We ask at which biaxial strain in the (001) plane the maximum zone-centre phonon frequency without LO shift of Al2GaN3 (I-4m2) reaches 788.9 cm⁻¹, within 3.0 cm⁻¹, and answer with PBEsol calculations in VASP 6.6.1. Runs are available at -3, -2, -1 and 0 % and at no other setting.

The search begins at −2 %, which gives 795.4 cm⁻¹. Too high so far. Lacking a direction from a single run, we calculate at −1 % and obtain 780.2 cm⁻¹. Settings −2 % and −1 % are neighbours, and their results enclose the target of 788.9 cm⁻¹. Neither result lies within the tolerance, so the search stops without a match. The nearest result belongs to −2 % (795.4 cm⁻¹), and a straight line between the two reaches 788.9 cm⁻¹ at roughly −1.6 %.